# Screening films that contain germanium by surface energy

Among 9 films that contain germanium, which has a surface energy of 0.844 J/m²? We accept a deviation of 0.030 J/m². The surface energy comes from SevenNet-0+D3(BJ) calculations in SevenNet, one candidate at a time. The table below shows the mean nearest-neighbour distance of each candidate, as found in earlier calculations.

```
candidate          crystal structure    film  mean nearest-neighbour distance (Å)
SiGeO4(001)                   P2_1/c   9.4 Å                               1.7352
GeSnO4(100)                  P-42_1m   9.2 Å                               1.9111
Mg6SiGe2(100)                   Immm   9.1 Å                               2.7122
Si3GeO8(100)                    Cmmm   9.1 Å                               1.7555
SiGe2Pb3C6(10-10)               P31m  15.6 Å                               2.0261
HfGeO4(100)                     Cmmm   9.8 Å                               1.9153
TiGeO4(010)                     Cmmm  12.9 Å                               1.8750
LiGeBO4(100)                     I-4   4.5 Å                               1.5771
SiGeN2O(100)                    P2_1   4.8 Å                               1.6633
```

A guide for films that contain germanium: when the mean nearest-neighbour distance is larger, the surface energy is mostly lower. Earlier results show this.

Starting with LiGeBO4(100), we obtain 1.431 J/m².

The value is too high. Next comes SiGe2Pb3C6(10-10), whose mean nearest-neighbour distance is larger, at 2.0261 Å. It gives 0.827 J/m².

The target was 0.844 J/m², and this crystal meets it. We stop after two runs.